The task is to find, among 10 crystals that contain molybdenum, one with an effective electron mass of 1.096 mₑ to within 0.100 mₑ. I run r2SCAN in the unnamed plane-wave code for one candidate after another.

For each candidate, the minimum direct gap from earlier calculations is:

```
candidate           minimum direct gap (eV)
CsLiMoS4 (F-43m)                       1.97
WMoO6 (P42_12)                         0.84
WMoSe6 (P4/n)                          0.76
Na2MoO4 (spinel)                       4.88
TaVMoO8 (Cm)                           1.86
SrMoTeO6 (P312)                        1.39
In2MoO6 (P4_2/mnm)                     1.34
Al2MoO6 (P4_2/mnm)                     1.22
Ga2MoO6 (P4_2/mnm)                     1.01
W3MoS12 (P4)                           1.10
```

For crystals that contain molybdenum, earlier results link a larger minimum direct gap to a larger effective electron mass in most cases. I pick candidates with this in mind.

The first candidate is WMoO6, with an effective electron mass of 0.248 mₑ. The result is below the target. Next is SrMoTeO6, with a larger minimum direct gap of 1.39 eV, which gives 2.105 mₑ. Linear estimate from the last two runs: a minimum direct gap of about 1.09 eV. Of those left, W3MoS12 (1.10 eV) is nearest and gives 0.794 mₑ. A straight line through the last two results puts the target at a minimum direct gap of about 1.17 eV. Of the candidates left, Al2MoO6 comes nearest, with 1.22 eV, and it gives 1.039 mₑ. This crystal meets the target, and I end the search.